The question is at which share of V replaced by Ti the formation energy of VO2 (C2/m) reaches −2.4044 eV/atom, within 0.0300 eV/atom. I approached it with PBE calculations in VASP. Please keep in mind that only 0, 25, 50, 75 and 100 % can be computed. Intermediate settings are not accessible.

At 25 %, the calculation gives −2.5441 eV/atom. This falls short of the target. To find out which direction raises it, a second run at 50 % was made, giving −2.7154 eV/atom. A straight line through the last two runs reaches the target at about 5 %. The nearest available setting is 0 %, which gave −2.3930 eV/atom. That is close enough to the target of −2.4044 eV/atom, and the search concludes after three runs.